The share of Pt replaced by Ni at which the Young's modulus of TiPtGe (half-Heusler) equals 190.2 GPa, to within 2.0 GPa, is found by calculations in the unnamed code with HSE06. Runs can be carried out at 0, 25, 50, 75 and 100 % and at no other setting.

At 75 %, the first run yields 221.1 GPa. Too high. To find the direction, a second run follows at 100 %, with the result 238.8 GPa. Fitting a straight line to the last two runs gives roughly 31 %. The closest setting is 25 %, where the value is 200.0 GPa. The linear estimate from the last two runs is about 6 %. The next run is at the nearest setting, 0 %, and gives 190.7 GPa. The deviation from the target 190.2 GPa is within the tolerance. The search ends here.